Search over share of Te replaced by Se for a target longitudinal speed of sound in Cd4HgTe5 (Imm2)

This search fixes the share of Te replaced by Se for which Cd4HgTe5 (Imm2) reaches a longitudinal speed of sound of 3.545 km/s, give or take 0.020 km/s. Calculations: Stillinger-Weber, LAMMPS. The setup allows runs at 40, 60, 80 and 100 % and at no other settings.

Starting point 80 %. Result: 3.669 km/s. Above target, direction unknown. Second run at 100 %: 3.817 km/s.

Drawing a straight line through the last two points puts the target near 63 %. At 60 %, the nearest option, we obtain 3.557 km/s. That is within the tolerance. The search takes three runs in total.